### Search among crystals that contain mercury for a specified formation energy

We sought, among 15 crystals that contain mercury, a crystal with a formation energy of -0.34 eV/atom, within 0.03 eV/atom. The formation energy was calculated for one candidate at a time with PBE in CP2K 2026.2.

The candidates and their known mean atomic mass are as follows.

| candidate | structure | mean atomic mass (u) |
|---|---|---|
| MgHg2S3 | I-4m2 | 86.94 |
| Mn3HgTe4 | P-3m1 | 109.48 |
| Al4GaHgSe8 | F-43m | 72.14 |
| HgPt | P4/mmm | 197.84 |
| HgPbTeS | P3m1 | 141.86 |
| MgHgTeSe | P4/mmm | 107.87 |
| MgHg5S6 | Cm | 101.63 |
| NbHg | Pmma | 146.75 |
| CsHgCl3 | cubic perovskite | 87.97 |
| Cd3Hg2Te5 | R3m | 137.64 |
| ZnHg2Te3 | Imm2 | 141.56 |
| CaHgPbSe3 | P-6 | 114.13 |
| Hg5Te4S | I4/mmm | 154.54 |
| MgTiHg6 | P-6m2 | 159.46 |
| ZnCdHg4Te6 | C2 | 145.48 |

For crystals that contain mercury, earlier calculations indicate that the formation energy is mostly higher where the mean atomic mass is higher. This relation informed the order in which candidates were examined. The calculation for Mn3HgTe4, the first candidate, gives -0.19 eV/atom. Being above the target, this result points to a lower mean atomic mass. MgHg5S6, with 101.63 u, was therefore calculated next and gives -0.35 eV/atom. This crystal meets the requirement, and no further candidates were examined.